Among 13 films that contain gallium, one with an ionisation energy of 5.045 eV, within 0.040 eV, is wanted. Calculations with r2SCAN in VASP 6.6.1 treat one candidate at a time.

The following table gives the band gap of the candidates. The values come from earlier calculations.

```json
[
  {"candidate": "YGaIn2N4(010)", "crystal structure": "Cm", "film": "7.1 Å", "band gap (eV)": 1.212},
  {"candidate": "CsGaS2(001)", "crystal structure": "C2/c", "film": "8.3 Å", "band gap (eV)": 3.166},
  {"candidate": "GaIn2P3(010)", "crystal structure": "Imm2", "film": "18.2 Å", "band gap (eV)": 1.414},
  {"candidate": "Ga3InAs2P2(010)", "crystal structure": "Cm", "film": "4.0 Å", "band gap (eV)": 2.014},
  {"candidate": "Ga4SbAsP2(11-20)", "crystal structure": "R3m", "film": "10.2 Å", "band gap (eV)": 0.881},
  {"candidate": "Ga2Te5(100)", "crystal structure": "I4/m", "film": "11.8 Å", "band gap (eV)": 1.192},
  {"candidate": "Ga4BSb2As3(11-20)", "crystal structure": "R3m", "film": "4.0 Å", "band gap (eV)": 1.542},
  {"candidate": "GaTlTe2(100)", "crystal structure": "I4/mcm", "film": "12.5 Å", "band gap (eV)": 1.009},
  {"candidate": "GaInBiAs(11-20)", "crystal structure": "R3m", "film": "8.8 Å", "band gap (eV)": 0.810},
  {"candidate": "GaInSb2(11-20)", "crystal structure": "R3m", "film": "4.5 Å", "band gap (eV)": 1.266},
  {"candidate": "AlGa2AsP2(11-20)", "crystal structure": "P3m1", "film": "3.9 Å", "band gap (eV)": 2.233},
  {"candidate": "Ga6SbAs5(10-10)", "crystal structure": "P31m", "film": "12.1 Å", "band gap (eV)": 1.295},
  {"candidate": "AlGa2InSb4(11-20)", "crystal structure": "R3m", "film": "8.8 Å", "band gap (eV)": 0.964}
]
```

Earlier results for films that contain gallium show that those with a larger band gap mostly have a higher ionisation energy. This trend guides the choice of the next candidate.

The first candidate is YGaIn2N4(010). Its ionisation energy comes out as 4.605 eV. Too low a result points to a crystal with a larger band gap. The choice is Ga3InAs2P2(010), with 2.014 eV. It yields 5.594 eV. Through the two latest results we draw a straight line, which meets the target near a band gap of 1.569 eV. We take Ga4BSb2As3(11-20), with 1.542 eV, and obtain 5.306 eV. This is too high, so a crystal with a smaller band gap comes next. It is GaInSb2(11-20), with a band gap of 1.266 eV, and it gives 5.046 eV. The result falls within the tolerance around the target. This crystal is therefore the one looked for, found after four runs.